**Finding the pressure that gives Al2Cu (I4/mcm) the lattice parameter c we want**

For Al2Cu (I4/mcm), we look for the pressure that brings the lattice parameter c to 4.738 Å, within 0.006 Å. Each run uses PBEsol in SIESTA. The settings we can actually compute are 0, 2.5, 5 and 7.5 GPa, and that is the full list.

The first run, at 0 GPa, gives 4.821 Å.

Right now we are too high. Here the physics helps: pressure usually shortens the lattice parameters. That points us to 2.5 GPa, which gives 4.786 Å.

The linear estimate from the last two runs puts the target at about 5.9 GPa. So we go to 5 GPa, the nearest setting we have, which gives 4.750 Å.

The last step helps but doesn't reach the target, so we continue to 7.5 GPa. That gives 4.719 Å.

Here the search runs out of settings. 4.738 Å sits between what 5 GPa and 7.5 GPa give, and those two are neighbours, but each falls outside the tolerance. The best we have is 5 GPa at 4.750 Å. A straight line between their results crosses 4.738 Å near 6.0 GPa.